## Finding the strain along [11-20] under uniaxial stress that sets the volume per atom of Ga4In2SbAs5 (P3m1)

Question: at which strain along [11-20] under uniaxial stress does the volume per atom of Ga4In2SbAs5 (P3m1) reach 25.412 Å³, within 0.030 Å³? We answer this with r2SCAN calculations in VASP. Runs are only possible at -2, -1, 0, +1 and +2 %.

Starting point: 0 %. This gives 25.685 Å³. So far the result is too high. From physics, stretching a crystal usually gives it more volume. The next setting is chosen on the side this points to. -2 % gives 25.406 Å³. The result falls within the tolerance. The search is done, with two runs in total.